The question here is which of 10 crystals of space group P4/mmm has a longitudinal speed of sound of 8.299 km/s, within 0.070 km/s. The longitudinal speed of sound is calculated with rigid-ion Morse in LAMMPS, for one candidate at a time.

Previous calculations have already established the volume per atom of the candidates, and these values are listed here.

```json
[
  {"candidate": "BaCaSn2O6", "volume per atom (Å³)": 13.5},
  {"candidate": "SrAl2SnO6", "volume per atom (Å³)": 10.4},
  {"candidate": "Mg2ZrTiO6", "volume per atom (Å³)": 12.7},
  {"candidate": "Ba2ZrSnO6", "volume per atom (Å³)": 14.4},
  {"candidate": "CaTiAl2O6", "volume per atom (Å³)": 10.0},
  {"candidate": "Ca3MgO4", "volume per atom (Å³)": 12.8},
  {"candidate": "Ba2TiSnO6", "volume per atom (Å³)": 13.4},
  {"candidate": "Ca2TiSnO6", "volume per atom (Å³)": 12.2},
  {"candidate": "SrZrAl2O6", "volume per atom (Å³)": 10.2},
  {"candidate": "BaSrZrSnO6", "volume per atom (Å³)": 14.2}
]
```

Earlier results for crystals of space group P4/mmm show that those with a larger volume per atom mostly have a lower longitudinal speed of sound. This guides the choice among the candidates.

The first candidate is Ba2ZrSnO6, whose longitudinal speed of sound comes out as 6.657 km/s.

The value is below the target, and the next candidate is therefore SrZrAl2O6, whose volume per atom of 10.2 Å³ is smaller. Its result is 7.743 km/s.

Being too low, this points towards a smaller volume per atom. The candidate CaTiAl2O6, with a volume per atom of 10.0 Å³, gives 8.338 km/s.

The value lies within the tolerance, so this is the crystal the search was meant to find.